Our target is a formation energy of -2.8514 eV/atom, within 0.1000 eV/atom, among 14 crystals that contain tantalum. The formation energy is calculated one crystal at a time with r2SCAN+rVV10 in VASP.

We start from known values. Earlier calculations give the following mean nearest-neighbour distances:

| candidate | structure | mean nearest-neighbour distance (Å) |
|---|---|---|
| NaLiTa2O6 | Amm2 | 1.98 |
| TiTaTe4 | P-3m1 | 2.78 |
| KNaTa2O6 | Amm2 | 2.14 |
| TaW2 | I4/mmm | 2.74 |
| Ta2N | R-3m | 2.19 |
| TiTaSn2O6 | Pmm2 | 2.00 |
| TaVMo | P3m1 | 2.67 |
| TiTaRu2 | P4/mmm | 2.67 |
| Hf2TaSe4S2 | P3m1 | 2.59 |
| TaWTeS3 | P3m1 | 2.50 |
| TaNbPdSe6 | Cm | 2.53 |
| TaMo3N2 | C2/m | 2.11 |
| TaMo3 | Fm-3m | 2.75 |
| TaN | rock salt | 2.20 |

Earlier results give a guide for crystals that contain tantalum: when the mean nearest-neighbour distance is larger, the formation energy is mostly higher as well.

First up is TiTaSn2O6, with a formation energy of -2.3902 eV/atom. Too high, so we move to a smaller mean nearest-neighbour distance and try NaLiTa2O6 (1.98 Å), which gives -2.9086 eV/atom. This is the crystal we were looking for, found after two runs.